## The estimated Vickers hardness across crystals that contain silicon and how to hit a target

Which of 10 crystals that contain silicon has an estimated Vickers hardness of 25.43 GPa, within 0.80 GPa? We calculate the estimated Vickers hardness for one candidate at a time with PET-OMAD-S in UPET.

Earlier calculations give the bulk modulus of each candidate, as listed below.

| candidate | structure | bulk modulus (GPa) |
|---|---|---|
| Si9Ge2Sn | Cm | 77.8 |
| Si7GeC8 | F-43m | 208.4 |
| Si7Sn | P-43m | 79.6 |
| SiC | P6_3mc | 212.8 |
| SiGe7 | P3m1 | 68.0 |
| Si5C3 | P-43m | 159.4 |
| SiGe3Sn2 | P3m1 | 56.1 |
| Si3Ge3Sn2 | Pm | 62.1 |
| SiGe | Pmma | 76.4 |
| Si9GeC2 | Cm | 107.3 |

Earlier results for crystals that contain silicon show that those with a higher bulk modulus mostly have a higher estimated Vickers hardness, which helps guide the choice here.

We begin with SiGe3Sn2, whose estimated Vickers hardness comes out as 4.50 GPa. With the result below the target, we try Si7GeC8, whose bulk modulus of 208.4 GPa is higher. Its result is 25.58 GPa. That makes it the crystal the search was after, and it ends after two runs.